The pressure at which the minimum direct gap of GaB5P2N4 (Amm2) reaches 0.59 eV, within 0.02 eV, was sought by calculations at the LDA level with GPAW. Prior to these calculations, the structures were relaxed with PBE+D3(BJ). Runs are available at 0, 1.5, 3 and 4.5 GPa only.

The first run, at 0 GPa, gave 0.89 eV.

A value above the target was obtained in the first run, which used a setting at one end of the range. The search is therefore continued on the one remaining side, with 3 GPa. The result is 0.60 eV. This lies within the tolerance, and the search is ended.